The task is to find, among 14 crystals of space group I-4m2, a crystal whose formation energy is -0.47 eV/atom to within 0.10 eV/atom. Each candidate is calculated in turn with PBEsol, using VASP 6.6.1.

The following table shows the mean nearest-neighbour distance for each candidate, as obtained in earlier calculations.

```json
[
  {"candidate": "Al4GaAs3N2", "mean nearest-neighbour distance (Å)": 2.22},
  {"candidate": "Al5AsP2N2", "mean nearest-neighbour distance (Å)": 2.13},
  {"candidate": "Na2MnNiO4", "mean nearest-neighbour distance (Å)": 1.93},
  {"candidate": "Ga3SbP2", "mean nearest-neighbour distance (Å)": 2.42},
  {"candidate": "LaTi2TaO8", "mean nearest-neighbour distance (Å)": 1.88},
  {"candidate": "Y2AsPO8", "mean nearest-neighbour distance (Å)": 1.74},
  {"candidate": "Mg3SeS2", "mean nearest-neighbour distance (Å)": 2.47},
  {"candidate": "InCoAgAu", "mean nearest-neighbour distance (Å)": 2.75},
  {"candidate": "GaInAsP", "mean nearest-neighbour distance (Å)": 2.46},
  {"candidate": "BaMgGa3", "mean nearest-neighbour distance (Å)": 2.81},
  {"candidate": "AlB2SbP2", "mean nearest-neighbour distance (Å)": 2.13},
  {"candidate": "VGaCu4O8", "mean nearest-neighbour distance (Å)": 1.84},
  {"candidate": "ScTaSiGeO8", "mean nearest-neighbour distance (Å)": 1.75},
  {"candidate": "HfTi2MoN4", "mean nearest-neighbour distance (Å)": 2.11}
]
```

For crystals of space group I-4m2, earlier results suggest that a larger mean nearest-neighbour distance mostly goes with a higher formation energy. This trend helps us decide which candidate to try next.

As a first candidate we take Na2MnNiO4, which gives -1.36 eV/atom. That falls short of the target, so we move to Al4GaAs3N2, which has a larger mean nearest-neighbour distance of 2.22 Å. The calculation gives -0.42 eV/atom. This matches the target of -0.47 eV/atom, so the search stops after two runs.